### Finding the pressure that gives Cu2O (Pn-3m) the wanted volume per atom

We want to find the pressure that brings the volume per atom of Cu2O (Pn-3m) to 11.93 Å³, within 0.06 Å³. The volume per atom is calculated with PBEsol, using VASP. The available settings are limited to 0, 4, 8, 12 and 16 GPa, and no runs are possible between or beyond them.

At 0 GPa, the first calculation gives 12.63 Å³. So far the result is too high. It is known that pressure lowers the volume per atom, and this points to 8 GPa as the next setting. That run gives 11.97 Å³. The value falls within the tolerance of the target, which completes the search in two runs.